Using the unnamed code with PBE, we look for the biaxial strain in the (10-10) plane at which the band gap of HfZn2SnO6 (R3) comes to 2.408 eV, to within 0.009 eV. Runs are possible only at -1.6, -0.8, 0, +0.8 and +1.6 %.

The search begins at 0 %, with a result of 2.506 eV.

One point cannot show which way lowers the value, so a second run is made at +1.6 %: 2.406 eV.

The target of 2.408 eV is met within the tolerance, and the search is complete after two runs.